This entry searches 10 crystals of space group P3m1 for a minimum direct gap of 0.742 eV. A deviation of 0.100 eV is accepted. Each candidate is calculated in turn with LDA in the unnamed plane-wave code.

For each candidate, the mean atomic mass is known in advance:

| candidate | mean atomic mass (u) |
|---|---|
| ScAlN2 | 25.0 |
| AlGa2Sb3 | 88.6 |
| GaInP2 | 61.6 |
| ZrPCl | 52.5 |
| ScGa2N3 | 37.7 |
| WMoSe2S2 | 83.6 |
| Al2InP3 | 43.6 |
| AlBN2 | 16.5 |
| GaAlN2 | 31.2 |
| GaAlP2 | 39.7 |

Earlier results for crystals of space group P3m1 show a trend. Those with a higher mean atomic mass mostly have a smaller minimum direct gap. This guides the choice of candidate.

First, GaAlN2 is calculated. It gives 3.086 eV. The target is lower. Hence GaInP2 is tried, whose mean atomic mass is higher at 61.6 u. Its value is 0.628 eV. The linear estimate from the last two results is a mean atomic mass of roughly 60.2 u. ZrPCl, with 52.5 u, is the closest of those left, and its result is 1.754 eV. The search ends without a match. The results so far and the rule that guided the search place the wanted mean atomic mass between 52.5 u and 61.6 u. No untried candidate has a mean atomic mass in that range. The closest result was that of GaInP2, at 0.628 eV.